Matching a target electron affinity among films that contain iodine

The search looked for an electron affinity of 1.6 eV, within 0.1 eV, among 10 films that contain iodine. Each candidate was calculated in turn in the unnamed plane-wave code at the r2SCAN level. Below, each candidate is listed with its band gap, taken from earlier calculations.

```json
[
  {"candidate": "SrBiIO2(100)", "crystal structure": "Cmcm", "film": "5.9 Å", "band gap (eV)": 3.14},
  {"candidate": "NaIO4(001)", "crystal structure": "I4_1/a", "film": "11.4 Å", "band gap (eV)": 2.82},
  {"candidate": "CuAgI2(11-20)", "crystal structure": "P3m1", "film": "10.8 Å", "band gap (eV)": 1.74},
  {"candidate": "CsIBr2(10-10)", "crystal structure": "R-3m", "film": "11.1 Å", "band gap (eV)": 2.13},
  {"candidate": "CuI(110)", "crystal structure": "zinc blende", "film": "19.0 Å", "band gap (eV)": 1.87},
  {"candidate": "BiSb2I2Br(100)", "crystal structure": "P2_1", "film": "8.7 Å", "band gap (eV)": 1.31},
  {"candidate": "AgIO4(001)", "crystal structure": "I4_1/a", "film": "11.7 Å", "band gap (eV)": 0.70},
  {"candidate": "Li2HIO(001)", "crystal structure": "Pnma", "film": "9.7 Å", "band gap (eV)": 4.39},
  {"candidate": "TlPbI3(110)", "crystal structure": "Cmcm", "film": "4.4 Å", "band gap (eV)": 1.91},
  {"candidate": "Rb2SiI5Br(100)", "crystal structure": "I4mm", "film": "3.9 Å", "band gap (eV)": 1.35}
]
```

The search was guided by a trend seen earlier for films that contain iodine: where the band gap was larger, the electron affinity was mostly smaller.

CuI(110) was calculated first. Its electron affinity was 2.9 eV.

To bring the value down, NaIO4(001) was calculated next, its band gap being 2.82 eV and thus larger. The result was 5.9 eV.

Contrary to the rule of thumb, NaIO4(001) gave a value further from the target. The band gap alone did not decide the outcome. Since the value exceeded the target, the next candidate was Li2HIO(001), with a larger band gap of 4.39 eV. Its result was 1.6 eV.

The search ended here, since this was the crystal that had been sought.